Finding the strain along [010] under uniaxial stress that gives W2MoO9 (Cmmm) a target uniaxial stress

For W2MoO9 (Cmmm), the strain along [010] under uniaxial stress is varied until the uniaxial stress reaches −7.11 GPa within 0.70 GPa. All runs use PBEsol in VASP 6.6.1. Calculations can be performed at -2, -1, +1 and +2 % only.

A first calculation at +2 % gives 6.86 GPa. It is known that more stretching needs more tensile stress. As the value so far is too high, +1 % is the appropriate next setting. It yields 3.49 GPa. The last two runs define a straight line that meets the target at about −2.1 %. The nearest possible setting, −2 %, yields −7.23 GPa. The target of −7.11 GPa is met within the tolerance after three runs.